### Setting biaxial strain in its plane so that TaS2 (single layer) has the wanted mean nearest-neighbour distance

The aim is to find the biaxial strain in its plane at which TaS2 (single layer) has a mean nearest-neighbour distance of 2.489 Å, to within 0.001 Å. The runs use PBE in SIESTA. Only the settings 0, +1, +2 and +4 % are available, so the search is limited to these values.

First setting: +2 %. Result: 2.495 Å.
Because stretching a crystal usually moves its atoms apart and the current value is too high, the next setting to try is +1 %. This yields 2.489 Å.
The result matches the target within the tolerance, so we stop here.